The task is to find, among 14 crystals that contain gallium, one with a Debye temperature of 287 K to within 10 K. I run SevenNet-0 in SevenNet for one candidate after another. Below, each candidate is listed with its mean atomic mass, which I already have.

| candidate | structure | mean atomic mass (u) |
|---|---|---|
| Al3GaSb2As2 | Pm | 68.0 |
| Ga3InSb2As2 | Cm | 89.7 |
| LiGa2AgO4 | P3m1 | 39.8 |
| Sc2GaInO6 | P-6m2 | 37.0 |
| Hf2GaC | P6_3/mmc | 109.7 |
| Ba2LiGaO4 | P4/mmm | 51.9 |
| Al3GaIn2P5N | P31m | 45.8 |
| Al3GaAs2P2 | Pm | 45.3 |
| GaIn3P4 | P-43m | 67.3 |
| Sc6GaInN8 | C2/m | 35.4 |
| ScAlGaInSe6 | Cm | 73.0 |
| ScHfGa4 | Pmmm | 83.7 |
| AlGa3In2P6 | P3m1 | 54.3 |
| VGaO3 | R-3 | 33.7 |

For crystals that contain gallium, earlier results link a higher mean atomic mass to a lower value of Debye temperature in most cases. I pick candidates with this in mind. For Ba2LiGaO4, the first candidate, the Debye temperature comes out as 328 K. The result is above the target. Next is AlGa3In2P6, with a higher mean atomic mass of 54.3 u, which gives 316 K. That is too high, so I take a crystal with a higher mean atomic mass next: GaIn3P4, whose mean atomic mass is 67.3 u. It gives 282 K. With this crystal the search is complete after three runs.